Selection of films that contain arsenic by electron affinity

Among 10 films that contain arsenic, a crystal with an electron affinity of 4.8 eV within 0.1 eV is sought. The electron affinity is obtained for one candidate after another from HSE06@PBE calculations in GPAW. The crystal structures used here had previously been relaxed with PBEsol. The table below lists the band gap of each candidate, as known from earlier calculations.

\begin{tabular}{lrrr}
\hline
candidate & crystal structure & film & band gap (eV) \\
\hline
AlGa2SbAs2(100) & Imm2 & 8.3 Å & 1.334 \\
InBAsP(100) & Pmn2\_1 & 7.4 Å & 1.766 \\
LiAsSe2(110) & C2/m & 16.2 Å & 0.491 \\
Al5As2P3(110) & – & 10 Å, As at the surface & 1.484 \\
AlInAsP(11-20) & R3m & 12.2 Å & 1.646 \\
Ga4SbAsP2(010) & Cm & 10.0 Å & 1.304 \\
Ga3As2P(10-10) & – & 10 Å, P at the surface & 1.815 \\
Mg2As2O7(110) & C2/m & 15.3 Å & 5.402 \\
Ga3AsP2(100) & I-4m2 & 5.8 Å & 0.852 \\
Al3As2P(010) & Cc & 17.9 Å & 1.621 \\
\hline
\end{tabular}

Previous results for films that contain arsenic suggest that a larger band gap is mostly accompanied by a smaller electron affinity. The next candidate is chosen on this basis.

1. The initial candidate is Mg2As2O7(110), which gives 3.6 eV.
2. With the result too low, a candidate with a smaller band gap is selected, namely Al5As2P3(110) at 1.484 eV. It yields 4.4 eV.
3. To raise the result, the next crystal has a smaller band gap: LiAsSe2(110), at 0.491 eV. Its calculation gives 4.8 eV.

This crystal matches the target of 4.8 eV within the tolerance. The search ends after three runs.